The task is to find the strain along [11-20] under uniaxial stress at which LaYO3 (P3m1) has a volume per atom of 14.89 Å³, to within 0.01 Å³. Calculations with PBEsol, run in CP2K 2026.2, are used for this. Calculations are available only at the following settings: 0, +1, +2 and +3 %.

Starting at 0 %, the calculation gives 14.84 Å³. The current value is too low, and stretching a crystal usually gives it more volume. Accordingly, +1 % is chosen next. It gives 14.85 Å³. The change was in the right direction but too small. Going on to +2 % gives 14.89 Å³. This meets the target of 14.89 Å³ within the tolerance. The search is complete.